At which thickness of a film with (101) faces does the mean nearest-neighbour distance of GeO2 (rutile) come to 1.731 Å, within 0.004 Å? The question was answered with r2SCAN calculations carried out in the unnamed plane-wave code. Runs are available at 4.8, 7.3, 9.7 and 12.1 Å and at no other settings, which means the setting in question can only be one of these.

The first run, at 9.7 Å, gives 1.804 Å. Being too high, this value calls for a second run to settle the direction, made at 7.3 Å and giving 1.777 Å. Continuing in the same direction, the next run at 4.8 Å gives 1.733 Å. This satisfies the tolerance, and the search is complete.

Each run mentioned above appears in the table that follows, listed in the sequence in which it was made.

\begin{tabular}{lr}
\hline
thickness (Å) & mean nearest-neighbour distance (Å) \\
\hline
9.7 & 1.804 \\
7.3 & 1.777 \\
4.8 & 1.733 \\
\hline
\end{tabular}